The aim is to find, among 10 crystals of three elements, one with a minimum direct gap of 0.880 eV to within 0.200 eV. Each candidate was calculated in turn with r2SCAN+D3(BJ) in GPAW 26.7.0. The geometries used here come from an earlier relaxation with PBEsol.

Known values of the mean atomic mass for the candidates are as follows.

```
candidate,mean atomic mass (u)
Na3BrCl2 (I4/mmm),37
Mg5TeSe4 (Imm2),57
Ga3AsP2 (Imm2),58
Al8AsP7 (R3),32
Li2TeO4 (Cmcm),29
Li2CuBr3 (P-3m1),53
AlGa5P6 (P3m1),47
LaAs3O8 (Cm),41
RbSnAs (P6_3mc),93
AlAsO4 (I-4),28
```

For crystals of three elements, earlier results show that a higher mean atomic mass mostly goes with a smaller minimum direct gap. The choice of candidate follows this.

The search starts with Mg5TeSe4, giving 2.613 eV. The value is too high, so the next candidate, RbSnAs, has a higher mean atomic mass (93 u). It yields 0.638 eV. The value is too low, so the next candidate, Ga3AsP2, has a lower mean atomic mass (58 u). It yields 1.948 eV. No crystal was found. On the evidence gathered and the rule steering the search, the mean atomic mass ought to lie between 58 u and 93 u, and no untried candidate has a mean atomic mass in that range. The best result was RbSnAs's, at 0.638 eV.